Among 15 crystals that contain bismuth, the aim is a minimum direct gap of 1.43 eV within 0.10 eV. Candidates are calculated one after another with WC in GPAW. Structural relaxation preceded the calculations and was done with PBE. Already available for all candidates is the mean atomic mass, listed here.

\begin{tabular}{lrr}
\hline
candidate & structure & mean atomic mass (u) \\
\hline
BiS2 & C2/m & 91.0 \\
Ba2TaBiO6 & Fm-3m & 76.1 \\
NbBiO4 & Cmmm & 61.0 \\
LaGa2BiO6 & P4/mmm & 58.3 \\
TaBiO4 & P-4m2 & 75.7 \\
Ge2Bi2Te4S & Cm & 122.9 \\
KBiTe2 & R-3m & 125.8 \\
NaZrTiBiO6 & Cm & 46.7 \\
Ca4BiPO & I4mm & 59.5 \\
KZrTiBiO6 & Cm & 48.3 \\
NbPb2BiO6 & Amm2 & 81.2 \\
TaSn2BiO6 & Fm-3m & 72.3 \\
LiZrTiBiO6 & Cm & 45.1 \\
BiVO4 & I4\_1/amd & 54.0 \\
Li2NbBiO6 & R-3 & 41.2 \\
\hline
\end{tabular}

Earlier results for crystals that contain bismuth show that those with a higher mean atomic mass mostly have a smaller minimum direct gap. This guides the choice of candidates.

Starting with TaSn2BiO6, the calculation gives 0.69 eV.

Too low. Moving to a lower mean atomic mass, the next choice is BiVO4 (54.0 u), which yields 2.56 eV.

From a linear estimate through the last two results, the target lies near a mean atomic mass of 65.1 u. The closest remaining candidate is NbBiO4, at 61.0 u, which gives 1.39 eV.

That is close enough to 1.43 eV, so the search stops after three runs.